A density of 5.33 g/cm³, within 0.50 g/cm³, is the target for a search among 14 crystals of space group Fd-3m. The calculations use PET-OMAD-S in UPET, one candidate after another.

Known values of the mean atomic mass for all candidates:

```
candidate  mean atomic mass (u)
Cd2Os2O7                   65.2
RbW2O6                     61.0
Ni3S4                      43.5
LiAl                       17.0
VW                        117.4
Ge3P4                      48.8
Ge3As4                     73.9
SnS2                       60.9
SiO2                       20.0
Ge3N4                      39.1
MgAl                       25.6
Ge3Sb4                    100.7
AuPt                      196.0
KAlO2                      24.5
```

The search is guided by a trend seen in earlier results for crystals of space group Fd-3m: where the mean atomic mass is higher, the density is mostly higher as well.

The calculation for Cd2Os2O7 comes first and yields 9.10 g/cm³. The value is too high. With a lower mean atomic mass of 24.5 u, KAlO2 is next and gives 2.53 g/cm³. By a linear estimate, the target lies at a mean atomic mass of about 41.8 u. The next candidate is Ni3S4, nearest at 43.5 u, with a result of 5.04 g/cm³. This is the crystal that was looked for, and the search stops here.